Among 10 crystals of space group C2/m that contain iodine, which one reaches a mean nearest-neighbour distance of 2.24 Å, within 0.01 Å? We calculate the mean nearest-neighbour distance with PBE+D3(BJ) in GPAW, candidate by candidate. The table gives the known mean atomic mass of each candidate:

| candidate | mean atomic mass (u) |
|---|---|
| NbBiI8 | 132 |
| CaMg2I6 | 94 |
| Sc2Bi2As3I3 | 111 |
| CaCdI4 | 110 |
| BiI | 168 |
| Bi4AsTe4I | 155 |
| GaCuI4 | 107 |
| YCI | 76 |
| AlCuI4 | 100 |
| YI3 | 117 |

For crystals of space group C2/m that contain iodine, mean atomic mass and mean nearest-neighbour distance tend to rise together. A higher mean atomic mass mostly means a larger mean nearest-neighbour distance. This trend steers the search. First candidate: YI3, with a mean nearest-neighbour distance of 3.02 Å. The result is too high. CaMg2I6 has a lower mean atomic mass, namely 94 u. It comes out at 2.94 Å. We are above the target. We pick a crystal with a lower mean atomic mass. That is YCI, with 76 u, and it gives 2.24 Å. This crystal is the one sought. The search took three runs.